At what thickness of a film with (11-20) faces does Zn4SeS3 (P3m1) attain a minimum direct gap of 2.490 eV, to within 0.030 eV? Calculations with PBE+D3 in CP2K are used to answer this. All structures were first relaxed using LDA, and the present calculations were performed on these relaxed structures. Within this study, a crystal can be evaluated at 3.8, 5.7, 7.6 and 9.5 Å only.

The first run, at 5.7 Å, gives 2.785 eV.

As the result exceeds the target and its dependence on the setting is not yet known, a second point is taken at 9.5 Å, which gives 2.492 eV.

The target of 2.490 eV is thereby met within the tolerance, and the search stops here.